### Determination of the pressure at which Sr2TaBiO6 (Pmm2) attains a target band gap

To locate the pressure giving a band gap of 1.730 eV (within 0.009 eV) for Sr2TaBiO6 (Pmm2), a series of PBEsol calculations was run in the unnamed plane-wave code. The grid of settings comprised 0, 2, 4 and 6 GPa only.

A first calculation was made at 0 GPa and gave 1.762 eV. A value that was too high came from the first run, which used an extreme setting. The remaining settings all lay on one side, so 4 GPa was taken next, with a result of 1.685 eV. A straight line through the last two runs reached the target at about 1.7 GPa. The nearest available setting was 2 GPa, which gave 1.727 eV. This lay close enough to the target of 1.730 eV, and the search stopped after three runs.